### Screening of crystals of space group P2_1/m that contain silicon for a target maximum zone-centre phonon frequency without LO shift

Target: a maximum zone-centre phonon frequency without LO shift of 380 cm⁻¹, within 6 cm⁻¹. Candidates: 14 crystals of space group P2_1/m that contain silicon. Method: PET-MAD-S 1.6 in UPET 0.3.1, one candidate per run.

The following table lists the candidates with their mean atomic masses, which are known beforehand.

| candidate | mean atomic mass (u) |
|---|---|
| Si2GeP4 | 36.1 |
| NbWSi4 | 64.8 |
| PtIrSi2 | 110.9 |
| TiNbSi4 | 42.2 |
| SiGe2P4 | 42.5 |
| Si2GeSb4 | 88.0 |
| TiIrSi2 | 74.1 |
| ZrHfSi2 | 81.5 |
| HfTaSi2 | 103.9 |
| Ti3PtSi4 | 56.4 |
| PdPtSiGe | 100.6 |
| ZrTiSi2 | 48.8 |
| Hf2SiSn | 125.9 |
| ZrVSi2 | 49.6 |

In earlier results for crystals of space group P2_1/m that contain silicon, mean atomic mass and maximum zone-centre phonon frequency without LO shift mostly change in opposite directions. Candidates are chosen accordingly. The search starts with TiIrSi2, which gives 446 cm⁻¹. Since the value is above the target, PtIrSi2 is chosen next for its higher mean atomic mass of 110.9 u. It yields 430 cm⁻¹. Too high. Moving to a higher mean atomic mass, the next run is Hf2SiSn (mean atomic mass 125.9 u), with a result of 371 cm⁻¹. The search ends without a match. Based on the results so far and the selection rule, the wanted crystal should have a mean atomic mass between 110.9 u and 125.9 u, but none of the remaining candidates falls in that range. The closest result was that of Hf2SiSn, at 371 cm⁻¹.